## A search among crystals that contain magnesium for a chosen minimum direct gap

In this section, 12 crystals that contain magnesium were searched for one with a minimum direct gap of 0.9 eV to within 0.1 eV. The runs were made one after another with PBEsol+SOC in GPAW. All structures used here had first been relaxed with PBEsol. Before the search, the mean atomic mass of every candidate was available. These values are listed in the table that follows.

```json
[
  {"candidate": "MgTe2", "structure": "Pa-3", "mean atomic mass (u)": 93},
  {"candidate": "Mg2SeS", "structure": "P3m1", "mean atomic mass (u)": 40},
  {"candidate": "MgZnSeS", "structure": "P3m1", "mean atomic mass (u)": 50},
  {"candidate": "CsKMgSe2", "structure": "P-4m2", "mean atomic mass (u)": 71},
  {"candidate": "MgCd3Se2S2", "structure": "Cmm2", "mean atomic mass (u)": 73},
  {"candidate": "MgS2", "structure": "Pa-3", "mean atomic mass (u)": 29},
  {"candidate": "CaMg2CdS4", "structure": "Cm", "mean atomic mass (u)": 41},
  {"candidate": "MgS", "structure": "rock salt", "mean atomic mass (u)": 28},
  {"candidate": "MgScSe2I", "structure": "I-4m2", "mean atomic mass (u)": 71},
  {"candidate": "MgTe", "structure": "zinc blende", "mean atomic mass (u)": 76},
  {"candidate": "Mg2ZnCdS4", "structure": "Cm", "mean atomic mass (u)": 44},
  {"candidate": "MgO", "structure": "rock salt", "mean atomic mass (u)": 20}
]
```

Among crystals that contain magnesium, a higher mean atomic mass had mostly gone with a smaller minimum direct gap in earlier results. The choice of candidates followed this trend.

The first candidate was MgS2, whose minimum direct gap came out at 2.5 eV.

As the value was above the target, MgScSe2I was calculated next, having a higher mean atomic mass, 71 u. It gave 1.7 eV.

Since the result was too high, the search moved to MgTe, a crystal with a higher mean atomic mass of 76 u. Its value was 2.0 eV.

Against expectation, the result for MgTe lay further from the target, showing that the mean atomic mass was not all that counted. Further candidates followed. Since the result was too high, the search moved to MgTe2, a crystal with a higher mean atomic mass of 93 u. Its value was 0.9 eV.

With this, the crystal in question had been found, and the search concluded.